**Search over shear strain between [001] and [110] for a chosen band gap of ZnS (zinc blende)**

The question is at which shear strain between [001] and [110] the band gap of ZnS (zinc blende) reaches 2.04 eV, within 0.01 eV. This is answered by calculations with PBE+D4 in CP2K 2026.2. Calculations can be carried out at 0, +1.2, +2.4 and +3.6 % only.

The initial run was done at 0 % and yields 2.11 eV. +2.4 % was taken next, giving 2.04 eV. This follows because the first run, made at an extreme setting, was too high, so only settings on one side were left. With this, the tolerance is satisfied and the search was stopped.